**Finding a suitable ionisation energy among films that contain silicon**

This search looked for a crystal among 11 films that contain silicon with an ionisation energy of 4.554 eV, within 0.100 eV. The ionisation energy was computed one candidate at a time, with RPBE in SIESTA 5.4.2. Before these calculations, all structures had been relaxed with PBE.

For each candidate, the band gap was known from earlier calculations. The values were as follows.

```json
[
  {"candidate": "SnSiO4(100)", "crystal structure": "Pmn2_1", "film": "7.5 Å", "band gap (eV)": 0.354},
  {"candidate": "ZrSiO4(110)", "crystal structure": "I4_1/amd", "film": "4.7 Å", "band gap (eV)": 3.833},
  {"candidate": "Si2N2O(110)", "crystal structure": "Cmc2_1", "film": "4.7 Å", "band gap (eV)": 3.388},
  {"candidate": "HfSiO4(001)", "crystal structure": "I4_1/a", "film": "5.3 Å", "band gap (eV)": 4.456},
  {"candidate": "SiO2(100)", "crystal structure": "C222_1", "film": "8.8 Å", "band gap (eV)": 2.625},
  {"candidate": "SiGeN2O(010)", "crystal structure": "Cm", "film": "4.5 Å", "band gap (eV)": 0.676},
  {"candidate": "ZnSiN2(11-20)", "crystal structure": "P3m1", "film": "9.2 Å", "band gap (eV)": 1.124},
  {"candidate": "TiSiC2(11-20)", "crystal structure": "P6_3mc", "film": "6.4 Å", "band gap (eV)": 0.708},
  {"candidate": "Sc2TiSiO7(010)", "crystal structure": "Cm", "film": "8.8 Å", "band gap (eV)": 3.791},
  {"candidate": "SiGe(11-20)", "crystal structure": "P3m1", "film": "7.9 Å, H-capped", "band gap (eV)": 1.391},
  {"candidate": "Si3Ge2Sn(11-20)", "crystal structure": "P3m1", "film": "4.1 Å, H-capped", "band gap (eV)": 2.190}
]
```

The choice was guided by earlier results for films that contain silicon, in which a larger band gap was mostly found together with a higher ionisation energy.

The search began with Sc2TiSiO7(010). Its ionisation energy came out as 6.068 eV.

To bring the value down, a candidate with a smaller band gap was needed. The choice was Si3Ge2Sn(11-20), at 2.190 eV, and its result was 4.974 eV.

A linear estimate from the last two results placed the target at a band gap of about 1.575 eV. The nearest candidate left was SiGe(11-20) (1.391 eV), which gave 4.552 eV.

This matched the target of 4.554 eV, and the search was stopped.